### Adjusting the biaxial strain in the (001) plane to reach a target density in TiFe (CsCl type)

I looked for the biaxial strain in the (001) plane at which TiFe (CsCl type) has a density of 6.583 g/cm³, allowing 0.020 g/cm³ either way, using PET-OMat-S in UPET. Only the settings 0, +1.2, +2.4 and +3.6 % can be run, and no values in between.

I began at 0 %, which gave 6.683 g/cm³. It is known that stretching a crystal usually lowers its density. As the value was too high, the next run used +2.4 %, and the result was 6.455 g/cm³. The last two runs, joined by a straight line, suggest about +1.1 %. At +1.2 %, the nearest setting available, the result was 6.570 g/cm³. As this is within the tolerance, no further runs were needed. The search took three runs in total.